Here we want to know what biaxial strain in the (0001) plane brings the Poisson's ratio of B2SbP (R3m) to 0.1578, within a tolerance of 0.0020. Each step is a calculation with PBEsol using Quantum ESPRESSO. Keep in mind that runs can only be done at the following settings: 0, +1, +2 and +3 %.

As a first run, we take 0 %. This gives 0.1692. Because we started at an extreme setting and the result was too high, there is only one direction left to go. Next comes +1 %, which gives 0.1580. Here the result matches the target of 0.1578 within the tolerance, and the search ends.